**Search over strain along [110] under uniaxial stress for a wanted volume per atom of GaSe (I4/mcm)**

The strain along [110] under uniaxial stress at which the volume per atom of GaSe (I4/mcm) reaches 23.40 Å³, within 0.03 Å³, was determined by calculations with r2SCAN in GPAW 26.7.0. The answer has to be looked for among -2.4, -1.2, 0, +1.2 and +2.4 %, since runs are possible at these settings only.

At 0 %, the first run gave 23.58 Å³.

The run so far gave a value that is too high, and stretching a crystal usually gives it more volume. This points towards -2.4 %, which was run next and gave 23.25 Å³.

From a straight line through the last two runs, the target is expected at about -1.3 %. The closest available setting is -1.2 %, and it gave 23.41 Å³.

The tolerance is met by this value, so the search was concluded.